### On the choice of biaxial strain in the (0001) plane that gives GaN (wurtzite) a desired elastic constant C33

This section follows a search for the biaxial strain in the (0001) plane that gives GaN (wurtzite) an elastic constant C33 of 361 GPa, within 3 GPa, the elastic constant C33 being calculated with PBEsol in Quantum ESPRESSO. It should be kept in mind that the available settings are restricted to 0, +1, +2 and +3 %, and no calculation can be performed between or beyond them.

We begin at 0 %, where the calculation gives 381 GPa. The search began at an end of the available settings, where the result proved too high. With every remaining option on the opposite side, the natural next step was +2 %, and it produced 341 GPa. The last two runs, joined by a straight line, suggest that the target is reached at about +1.0 %. We therefore take +1 %, the nearest setting, and obtain 361 GPa. That is close enough to 361 GPa, so no further run is needed.

The table below summarises the full sequence of runs just described, from the first to the last.

| strain (%) | C33 (GPa) |
|---|---|
| 0 | 381 |
| 2 | 341 |
| 1 | 361 |